Goal: a volume per atom of 32.8 Å³, within 0.9 Å³, among 12 crystals that contain bromine. Candidates are run singly with MACE-MPA-0 in MACE 0.3.16. The table gives the known mean atomic mass of every candidate.

| candidate | mean atomic mass (u) |
|---|---|
| NaCu2Br3 (Cmcm) | 65 |
| LaBr3 (P6_3/m) | 95 |
| In4Tl4I3Br4Cl (I4mm) | 126 |
| CsSnBr3 (cubic perovskite) | 98 |
| Na4Br3Cl (Pm-3m) | 46 |
| Cs3BrO (Pm-3m) | 99 |
| RbHgBr3 (cubic perovskite) | 105 |
| Sc2BiBrO4 (P4/mmm) | 55 |
| AuBr (rock salt) | 138 |
| Ba2NaBrO6 (Fm-3m) | 47 |
| NiAgAsBr (R3m) | 80 |
| SrHgPBr (Pmm2) | 100 |

Earlier results for crystals that contain bromine mostly pair a higher mean atomic mass with a larger volume per atom. The next candidate is chosen on that basis.

Candidate one, Sc2BiBrO4, yields 18.6 Å³. The value is too low. RbHgBr3, whose mean atomic mass is higher at 105 u, gives 36.4 Å³. A straight-line estimate gives a mean atomic mass of about 95 u. Of the remaining candidates, LaBr3 at 95 u is nearest. Result: 32.4 Å³. This is close enough to 32.8 Å³. The crystal sought has been found after three runs.